At which pressure does the lattice parameter c of CoCu5Sn2 (Pmm2) equal 4.7983 Å, within 0.0080 Å? The question is answered by PBE calculations in VASP. The admissible settings for a run are limited to 0, 2.5, 5 and 10 GPa.

The initial run is made at 2.5 GPa and gives 4.8417 Å.

At this stage the result was too high. It is known that pressure usually shortens the lattice parameters. Accordingly, the search moved to 10 GPa, where the calculated value was 4.7374 Å.

A straight line through the last two runs reaches the target at about 5.6 GPa. The nearest available setting, 5 GPa, gives 4.8025 Å.

This result lies within the tolerance, and the search ended.